Which thickness of a film with (010) faces brings the density of states near the Fermi level of WP2 (Cmc2_1) to 0.29 states/eV per atom, within 0.01 states/eV per atom? Calculations with PBE in Quantum ESPRESSO can answer this. Please keep in mind that only 5.6, 11.2, 16.8 and 22.4 Å can be computed. Intermediate settings are not accessible.

At 16.8 Å, the calculation gives 0.32 states/eV per atom. Too high, but with only one run the direction is unknown. A run at 22.4 Å gave 0.29 states/eV per atom. This agrees with 0.29 states/eV per atom within the tolerance, so no further runs are needed.